We looked for the pressure that brings the change in volume per atom of Mg2Si (antifluorite) to −8.30 % (tolerance 0.30 %), calculating with PET-MAD-S 1.6 in UPET. The settings open to us are limited to 1.5, 3, 4.5 and 6 GPa.

Starting at 3 GPa, we obtain −4.45 %. The value is above the target. With only one point the direction is unclear, so a second run at 4.5 GPa was made, giving −6.39 %. From the last two runs, a linear estimate gives roughly 6.0 GPa. The run at 6 GPa, the closest available, yields −8.18 %. This is close enough to −8.30 %, and the search ends after three runs.